Target: a mean nearest-neighbour distance of 2.521 Å for FeSb2 (Pnnm), within 0.001 Å. Setting: biaxial strain in the (010) plane. Method: PBEsol in VASP. The available settings are limited to -2.25, -1.5, -0.75 and 0 %.

The search opens with a run at 0 %. The result is 2.525 Å. The current value is too high. It is known that stretching a crystal usually moves its atoms apart, so −0.75 % is the sensible next setting. It gives 2.522 Å. That falls within tolerance, which finishes the search in two runs.